Tuning the maximum zone-centre phonon frequency without LO shift of ZrHf2TiO8 (C222) by biaxial strain in the (001) plane

For ZrHf2TiO8 (C222), the question is which biaxial strain in the (001) plane gives a maximum zone-centre phonon frequency without LO shift of 831.5 cm⁻¹ within 0.6 cm⁻¹. Each run is an r2SCAN calculation in the unnamed code. The entries for this crystal cover 0, +0.5, +1 and +1.5 % and no other settings.

Starting at 0 %, the run gives 836.0 cm⁻¹. Because the first run, at the end of the range, gave too high a value, all remaining candidates lie on one side. The next is +0.5 %, with a result of 833.1 cm⁻¹. By linear estimate from the last two runs, the target lies near +0.78 %. The run at +1 %, the closest setting available, gives 830.1 cm⁻¹. The target of 831.5 cm⁻¹ lies between the results for +0.5 % and +1 %, which are neighbouring settings, but neither result is within the tolerance. The closest is +1 %, with 830.1 cm⁻¹. A straight line between the two results reaches the target at about +0.77 %.